Among 10 crystals that contain aluminium, we seek an effective hole mass of 0.407 mₑ, allowing a deviation of 0.060 mₑ. Calculations with PBE+D3(BJ) in CP2K proceed one candidate at a time. The crystal structures used here come from an earlier relaxation with PBE. The table below lists the band gap for every candidate, taken from earlier calculations.

| candidate | structure | band gap (eV) |
|---|---|---|
| Al6GaAs7 | R3m | 1.2 |
| Ba3AlAs3 | Cmce | 0.7 |
| Lu4Al3GaO12 | R3 | 3.6 |
| LiAlSiGeO6 | C2 | 4.0 |
| AlB2N3 | Imm2 | 3.1 |
| Al2GaInS6 | R3 | 1.2 |
| Mg3Al2S6 | Pnnm | 3.4 |
| Al5GaP6 | Cm | 1.9 |
| Al3GaInAs3P2 | Cm | 1.3 |
| AlIn4P5 | I-4 | 0.9 |

Among crystals that contain aluminium, a larger band gap mostly goes with a larger effective hole mass, as earlier results show. The search uses this relation to choose its candidates.

1. A first calculation, for AlB2N3, returns 0.751 mₑ.
2. We are above the target and move to Al5GaP6, whose band gap of 1.9 eV is smaller. This gives 0.403 mₑ.

The result meets the target of 0.407 mₑ, so this crystal is the one sought.